Target minimum direct gap for H4C8N (P-1): search over pressure

The aim is to find the pressure at which the minimum direct gap of H4C8N (P-1) reaches 2.01 eV, within 0.01 eV. This is determined by calculations with non-SCC DFTB+LJ in DFTB+. The geometries used here had been relaxed with r2SCAN+D3(BJ). Runs can be performed at 0, 1, 2 and 3 GPa, and at no other setting.

The first run, at 0 GPa, gives 2.09 eV. The first run used the extreme setting at one end of the available range, and its value was already too high. Only settings on one side of it could therefore bring the value down, and the next run used 1 GPa, which gave 2.04 eV.

A linear estimate based on the last two runs points to about 1.6 GPa, and the nearest available setting, 2 GPa, yields 1.99 eV. Neither 1 GPa nor 2 GPa gives a result within the tolerance of the target value, although the target of 2.01 eV lies between their results and no setting lies between them. The best available result is 1.99 eV, at 2 GPa. By linear interpolation, the target would be reached near 1.6 GPa.

The runs described above are given in the table below in chronological order.

```json
[
  {"pressure (GPa)": 0, "minimum direct gap (eV)": 2.09},
  {"pressure (GPa)": 1, "minimum direct gap (eV)": 2.04},
  {"pressure (GPa)": 2, "minimum direct gap (eV)": 1.99}
]
```